Which of 11 crystals of space group Amm2 that contain copper has a density of states near the Fermi level of 0.434 states/eV per atom, within 0.020 states/eV per atom? Candidates are calculated one at a time with LDA in SIESTA.

Earlier calculations provide the volume per atom for every candidate. The following table collects these values.

```
candidate   volume per atom (Å³)
Co3Cu3W2                    11.5
NiCu5Sn2                    13.1
LiNi3Cu3Sn                  11.8
CuSn3O4                     16.4
CuAuPd4Sn2                  15.5
CuPt                        13.7
Cu3Au3Sn2                   16.0
Al3NiCuRu                   12.3
Ti3Cu5IrW                   13.1
Al3NiCuRh                   12.3
Al3CoNiCu                   11.6
```

For crystals of space group Amm2 that contain copper, earlier results link the volume per atom to the density of states near the Fermi level. Those with a larger volume per atom mostly have a lower density of states near the Fermi level. The search makes use of this trend.

For NiCu5Sn2, the first candidate, the density of states near the Fermi level is 0.383 states/eV per atom.

The value lies below the target. The next choice is Al3NiCuRu, with a smaller volume per atom of 12.3 Å³. It gives 0.397 states/eV per atom.

Since the value is too low, Al3CoNiCu is taken next for its smaller volume per atom of 11.6 Å³. The result is 0.430 states/eV per atom.

This crystal is the one that was sought. Its value matches the target of 0.434 states/eV per atom within the tolerance.